### Which of the films that contain arsenic reaches a chosen ionisation energy

We look among 10 films that contain arsenic for one whose ionisation energy equals 9.9 eV to within 0.1 eV. Each candidate in turn receives an LAK calculation in VASP. A relaxation with r2SCAN precedes these calculations and fixes the crystal structures.

Earlier calculations give the band gap of each candidate, as the following table lists.

| candidate | crystal structure | film | band gap (eV) |
|---|---|---|---|
| Al2GaAs2P(11-20) | P3m1 | 7.9 Å | 1.738 |
| Al2InBi2As(010) | Cm | 8.9 Å | 1.027 |
| MgBe2As2(11-20) | P-3m1 | 11.3 Å | 1.171 |
| Al5As3P2(11-20) | R3m | 7.9 Å | 1.845 |
| GaIn4As5(11-20) | R3m | 6.4 Å | 0.829 |
| In3SbAsP(100) | Imm2 | 8.7 Å | 1.041 |
| RbAsF6(11-20) | R-3 | 11.4 Å | 6.606 |
| BSi2As(110) | I-42d | 3.6 Å | 0.446 |
| AlIn2As3(010) | Imm2 | 18.9 Å | 1.444 |
| AlAs(10-10) | wurtzite | 6.9 Å | 2.139 |

Earlier results for films that contain arsenic show that those with a larger band gap mostly have a higher ionisation energy. This guides the choice of candidates.

The first candidate is AlAs(10-10), and its ionisation energy comes out as 5.7 eV. We are below the target and move to RbAsF6(11-20), whose band gap of 6.606 eV is larger. This gives 10.0 eV. This crystal matches the target 9.9 eV and ends the search after two runs.